This search looks for the pressure at which CdAg (CsCl type) has a maximum zone-centre phonon frequency without LO shift of 144 cm⁻¹, within 1 cm⁻¹. Each run uses PET-OMAD-S in UPET. Runs are available only at 0, 1.5, 3 and 6 GPa.

Run one is at 0 GPa and gives 138 cm⁻¹.
The starting setting was the most extreme one available. Its value fell short of the target. Settings on the far side do not exist, so the search moved the other way. With 1.5 GPa, the value is 144 cm⁻¹.
No further runs are needed. The tolerance is met.